The task is to find, among 9 crystals of three elements, a crystal with a band gap of 2.378 eV, to within 0.090 eV, calculating one candidate at a time with PBEsol in FLEUR. Before any of this, the structures had been relaxed with a different method, LDA.

To guide the choice, this is the mean atomic mass of every candidate, already known:

| candidate | mean atomic mass (u) |
|---|---|
| NbAlO4 (Cmmm) | 30.6 |
| Sr2FeI6 (Fm-3m) | 110.3 |
| Cd2SeS (Pmn2_1) | 84.0 |
| LaNbO4 (P-4m2) | 49.3 |
| YTaO4 (P-4m2) | 55.6 |
| KNaH2 (P4/mmm) | 16.0 |
| NbRuO4 (Cmmm) | 43.0 |
| Zr5Te2Se2 (C2/m) | 96.6 |
| ScInO3 (P6_3/mmc) | 41.6 |

So, going by earlier results for crystals of three elements, a higher mean atomic mass mostly means a smaller band gap, and that is how the candidate is chosen. Beginning with NbRuO4, we get a band gap of 0.000 eV. We're below the target, so we pick KNaH2, whose mean atomic mass of 16.0 u is lower. That gives 2.299 eV. With that result, close to 2.378 eV, this crystal is the one the search was looking for.